At which pressure does the lattice parameter a of Si4Ge5Sn2C (Cm) come to 20.11 Å, within 0.02 Å? I answered this with calculations using PET-MAD-S 1.6 in UPET. Only 0, 2, 4 and 6 GPa can be used as settings.

I started at 0 GPa, which gives 20.52 Å. At this point the result was too high. It is known that pressure usually shortens the lattice parameters, so the next run used 4 GPa and gave 20.24 Å. A linear estimate from the last two points gives about 5.9 GPa, so I chose the nearest available setting, 6 GPa. This yields 20.11 Å. With 20.11 Å at 6 GPa, the target is met after three runs.